Searching among crystals of space group Pm for a given band gap

Which of 13 crystals of space group Pm has a band gap of 0.274 eV, within 0.030 eV? To find out, the band gap is calculated with PBEsol in PySCF 2.15.1 for one candidate at a time. For the structures themselves, a prior relaxation with PBE was used. Already available for all candidates is the mean atomic mass, listed in the following table.

```
candidate,mean atomic mass (u)
Si2GeSn,61.9
V3Sb3N8,45.0
Ge3SnTe2Se2,93.7
In3BiAsP,109.9
Ge2Sn5C,93.9
Al4SbAs2P,51.3
Si5Ge2C,37.2
AlGaIn2N4,47.8
V3Bi3N8,63.7
Ge3SnTe2SeS,87.9
Ge2Pb5C,149.2
Ge3SnTe2S2,82.0
AlGaIn2Sb4,101.7
```

Within crystals of space group Pm, earlier results show the band gap mostly falling as the mean atomic mass rises, so that a higher mean atomic mass points to a smaller band gap. This guides the selection.

1. A first calculation, for Al4SbAs2P, yields a band gap of 0.641 eV.
2. This is too high, so a crystal with a higher mean atomic mass comes next: Ge3SnTe2Se2, with 93.7 u. It gives 0.274 eV.

The crystal sought is therefore this one, found within the tolerance of the target after two runs.